Task: among 10 crystals of space group R3m that contain phosphorus, find one with a maximum zone-centre phonon frequency without LO shift of 729 cm⁻¹ (tolerance 10 cm⁻¹). Method: r2SCAN, in the unnamed code, one candidate per run. Earlier calculations give the following values of volume per atom for the candidates.

| candidate | volume per atom (Å³) |
|---|---|
| Al7Sb2As2P3 | 23.578 |
| Al3GaInP5 | 21.481 |
| In7Sb2As4P | 29.962 |
| B7Sb2As2P3 | 14.038 |
| GaBP2 | 15.836 |
| Al5SbAs3P | 23.617 |
| Ga4SbAsP2 | 22.898 |
| Ga5SbAs3P | 23.402 |
| Ga7Sb2As2P3 | 23.307 |
| Al2AsP | 21.684 |

Trend for crystals of space group R3m that contain phosphorus from earlier results: larger volume per atom, mostly lower maximum zone-centre phonon frequency without LO shift. The candidates are chosen accordingly.

1. For Al3GaInP5, the first candidate, the maximum zone-centre phonon frequency without LO shift is 470 cm⁻¹.
2. Since the last result is too low, the next candidate has a smaller volume per atom: B7Sb2As2P3, at 14.038 Å³, giving 796 cm⁻¹.
3. The last two results, joined by a straight line, place the target near a volume per atom of 15.568 Å³. GaBP2, with 15.836 Å³, comes nearest and gives 728 cm⁻¹.

This crystal is the one sought, and the search ends.